## Screening crystals that contain silicon for a target band gap

In this exercise we look among 13 crystals that contain silicon for one with a band gap of 1.14 eV, within 0.20 eV. The band gap is calculated for one candidate at a time with r2SCAN in GPAW 26.7.0. All calculations start from structures that were relaxed with PBEsol in a previous step.

To guide the choice, the table below lists the mean atomic mass of each candidate, which is already known.

\begin{tabular}{lrr}
\hline
candidate & structure & mean atomic mass (u) \\
\hline
NbSiGeC & P3m1 & 51 \\
SiO2 & P2\_13 & 20 \\
ZnSiN2 & P3m1 & 30 \\
SiGe5 & I-4m2 & 65 \\
Si2SnO6 & C222 & 30 \\
MgSiSb2 & Pna2\_1 & 74 \\
CoRuSi2 & P4/mmm & 54 \\
TiSiO4 & P2/c & 23 \\
Ru6SiGe2 & P-6 & 87 \\
SiGe & P-6m2 & 50 \\
TiNiSi4 & P4/mmm & 36 \\
TiNbSi2 & R-3m & 49 \\
SiSb & P6\_3/mmc & 75 \\
\hline
\end{tabular}

Among crystals that contain silicon, earlier results show that the band gap is mostly smaller when the mean atomic mass is higher, which gives us a sensible order in which to test the candidates.

1. As a first candidate we take SiSb, which gives 0.00 eV.
2. Too low. A crystal with a lower mean atomic mass should bring us closer, so we try SiGe5 with 65 u, which gives 0.65 eV.
3. A straight line through the last two results puts the target at a mean atomic mass of about 57 u. Nearest remaining: CoRuSi2 (54 u), which gives 0.00 eV.
4. Against our expectation, the result for CoRuSi2 moved away from the target, a reminder that the mean atomic mass is only a rough guide. The search continues. Because the value is below the target, we look for a lower mean atomic mass and take TiNiSi4 (36 u). Its result is 0.00 eV.
5. The result lies below the target. Following the rule of thumb, we pick a crystal whose mean atomic mass is lower, namely TiSiO4 (23 u), and obtain 3.03 eV.
6. The result lies above the target. Following the rule of thumb, we pick a crystal whose mean atomic mass is higher, namely ZnSiN2 (30 u), and obtain 1.18 eV.

This crystal is therefore the one we were looking for, and the search ends here.